A crystal with a given Debye temperature among crystals that contain hafnium

Among 12 crystals that contain hafnium, we look for one with a Debye temperature of 231 K, to within 20 K. Candidates are calculated one after another with LDA in SIESTA.

The volume per atom of every candidate is already known from earlier calculations. The table lists these values.

```
candidate,structure,volume per atom (Å³)
Sc3Hf,P-6m2,21.8
HfAlCu2,Heusler,14.0
HfZn3,Cu3Au type,14.8
HfCu,CsCl type,15.6
Mg4HfSiO8,F-43m,10.2
HfNbC2,P4/mmm,11.4
HfTiC2,P4/mmm,11.0
HfMoN2,P-3m1,10.5
HfTi3N4,Pm-3m,9.8
Hf3TaC4,Pm-3m,11.6
HfSe2,Pa-3,22.6
HfS,WC type,16.3
```

For crystals that contain hafnium, earlier results link volume per atom and Debye temperature: where the volume per atom is larger, the Debye temperature is mostly lower. This trend guides the choice. First comes HfMoN2, whose Debye temperature is 638 K. The value exceeds the target. A crystal with a larger volume per atom is next, Sc3Hf with 21.8 Å³, and it gives 307 K. The result is too high. With a larger volume per atom of 22.6 Å³, HfSe2 is next and gives 245 K. This crystal is the one sought, and the search ends.